Which of 15 crystals that contain strontium has a minimum direct gap of 3.759 eV, within 0.300 eV? The minimum direct gap is calculated for one candidate at a time with HSE06@PBE in GPAW 26.7.0. The crystal structures had been relaxed with PBE before these calculations. The candidates and their known mean atomic masses:

```
candidate           mean atomic mass (u)
Sr2HfSnO6 (C2/m)                    56.8
Sr2ZrSnO6 (P4/m)                    48.1
SrPbPI (Pmm2)                      113.2
SrBr2 (fluorite)                    82.5
Sr2HfPbO6 (Pmm2)                    65.7
Sr2ZrHfO6 (P2_1/c)                  54.1
SrCaZr2O6 (Pmm2)                    40.6
SrAgHSe (P4/nmm)                    68.9
Sr2ZrSnO6 (P4/mbm)                  48.1
Sr2HfO4 (I4/mmm)                    59.7
SrCa2F6 (Immm)                      31.3
SrAgSeBr (P4/nmm)                   88.6
BaSrO2 (P4/mmm)                     64.2
BaSrF4 (Pmn2_1)                     50.2
SrHfAl2O6 (Imm2)                    41.6
```

Among crystals that contain strontium, a higher mean atomic mass has mostly gone with a smaller minimum direct gap in earlier results, and the search uses this. Sr2ZrSnO6 (P4/mbm) is calculated first and gives 4.303 eV. The result lies above the target. A crystal with a higher mean atomic mass comes next, Sr2ZrHfO6 (54.1 u), and gives 5.802 eV. The result for Sr2ZrHfO6 moved away from the target, against the rule of thumb, so the mean atomic mass is not all that counts. The search continues. Since the value exceeds the target, we pick SrAgHSe, with a higher mean atomic mass of 68.9 u. Its result is 2.087 eV. A linear estimate from the last two results places the target near a mean atomic mass of 62.2 u. The closest candidate left is BaSrO2, at 64.2 u, which yields 3.864 eV. That matches the target of 3.759 eV, and the search among the crystals stops here.